Let me now determine at which biaxial strain in the (100) plane the maximum atomic spin moment of BaMn2As2 (I4/mmm) equals 3.165 μB to within 0.008 μB. I calculate it with PBEsol, running VASP. For this question I work with the settings -2, -1, 0, +1 and +2 % only, because those are the ones at which a run can be done.

To start, I take 0 % and get 3.202 μB. The result lies above the target, and a second run is needed to find the direction. At −2 % it comes out at 3.120 μB.

The linear estimate from the last two runs is about −0.9 %. The nearest setting I can use is −1 %, and there I obtain 3.164 μB. The result lies within the tolerance of the target, so I am done after three runs.